## The volume per atom of Al2InN3 (Cc) as a function of biaxial strain in the (010) plane

At which biaxial strain in the (010) plane does the volume per atom of Al2InN3 (Cc) come to 12.15 Å³, within 0.02 Å³? We answer this with PET-MAD-S 1.6 calculations in UPET 0.3.1. Runs are available at -1.5, -0.75, 0, +0.75 and +1.5 % and at no other setting.

The search begins at -1.5 %, which gives 11.67 Å³. The value so far is too low. Since stretching a crystal usually gives it more volume, the search moves to 0 %, which gives 11.90 Å³. Drawing a straight line through the last two results places the target near +1.63 %. We take +1.5 %, the nearest setting we can use, and obtain 12.14 Å³. With this the search reaches 12.15 Å³ within the tolerance and stops.